**Which of the crystals of space group I4mm has the wanted mean nearest-neighbour distance**

Here the question is which of 14 crystals of space group I4mm gives a mean nearest-neighbour distance of 2.1140 Å. A deviation of 0.0300 Å is allowed. The mean nearest-neighbour distance is calculated candidate by candidate, using r2SCAN in VASP. No calculation is needed for the mean atomic mass. It is known for every candidate, as listed.

```json
[
  {"candidate": "CuGe4Te2Se3", "mean atomic mass (u)": 84.6},
  {"candidate": "HfWSi", "mean atomic mass (u)": 130.1},
  {"candidate": "Mg2ZrTiO6", "mean atomic mass (u)": 28.4},
  {"candidate": "LaRhGe3", "mean atomic mass (u)": 91.9},
  {"candidate": "Ba4BiPS", "mean atomic mass (u)": 117.3},
  {"candidate": "BaTa2Al2Pb3O12", "mean atomic mass (u)": 68.3},
  {"candidate": "Zn4PbSe2S3", "mean atomic mass (u)": 72.3},
  {"candidate": "LaRhSi3", "mean atomic mass (u)": 65.2},
  {"candidate": "Ca3HfSnO7", "mean atomic mass (u)": 44.1},
  {"candidate": "ZrHfTiN3", "mean atomic mass (u)": 59.9},
  {"candidate": "TaNb2CN2", "mean atomic mass (u)": 67.8},
  {"candidate": "LaRhSn3", "mean atomic mass (u)": 119.6},
  {"candidate": "HfTiN2O", "mean atomic mass (u)": 54.1},
  {"candidate": "Ir5Sn7", "mean atomic mass (u)": 149.3}
]
```

Among crystals of space group I4mm, a higher mean atomic mass mostly goes with a larger mean nearest-neighbour distance. Earlier results show this. We use it to pick the next candidate. LaRhSi3 is calculated first. The result is 2.5384 Å. That is too high. So the next crystal should have a lower mean atomic mass. The choice is Mg2ZrTiO6, with a mean atomic mass of 28.4 u. It gives 1.9185 Å. A linear estimate from the last two results gives a mean atomic mass of about 40.0 u. Ca3HfSnO7 is nearest among those left. Its mean atomic mass is 44.1 u, and it gives 2.1154 Å. This is the crystal we were looking for.